Which of 9 sheets that contain gallium has a minimum direct gap of 1.12 eV, within 0.05 eV? The minimum direct gap is calculated for one candidate at a time, with PBEsol in VASP.

We already have the mean nearest-neighbour distance of each candidate from earlier calculations. They are listed below.

```
candidate      mean nearest-neighbour distance (Å)
GaSnSbS4                                    2.6284
Ga2Sb2Te3S3                                 2.4541
Al2GaIn3O6                                  1.9575
Al3GaIn2S9                                  2.3516
GaSbSe3                                     2.6661
Ga3P2N                                      1.9741
Ga2Sb2Te2SeS3                               2.4862
AlGaIn4S6                                   2.4030
GaBiTe3                                     2.7331
```

The rule for sheets that contain gallium is simple. A larger mean nearest-neighbour distance mostly comes with a smaller minimum direct gap. So mean nearest-neighbour distance guides the search.

Ga3P2N is calculated first. Its minimum direct gap is 1.23 eV. This is too high, so we need a larger mean nearest-neighbour distance. Al3GaIn2S9 has 2.3516 Å. Its result is 1.68 eV. The rule of thumb did not hold for Al3GaIn2S9. Its result moved away from the target. The mean nearest-neighbour distance is not all that counts. The search goes on. We are above the target. We therefore move to a larger mean nearest-neighbour distance. The candidate GaSbSe3 has 2.6661 Å and gives 1.13 eV. So this is the crystal we wanted. It meets 1.12 eV.